The aim is to find the pressure at which Bi (diamond) has a volume per atom of 45.56 Å³ to within 0.20 Å³. Each run is a PBEsol calculation in the unnamed plane-wave code. No settings other than -2, -1, 0, 0.3, 0.7, 1.5, 3, 5, 7.5 and 10 GPa can be run.

We start at 0 GPa and obtain 45.97 Å³. The value so far is too high. Since pressure lowers the volume per atom, the next run uses 1.5 GPa, which gives 44.07 Å³. The last two runs, joined by a straight line, point to about 0.32 GPa. At 0.3 GPa, the nearest setting available, the result is 45.55 Å³. This meets the target within the tolerance, which ends the search.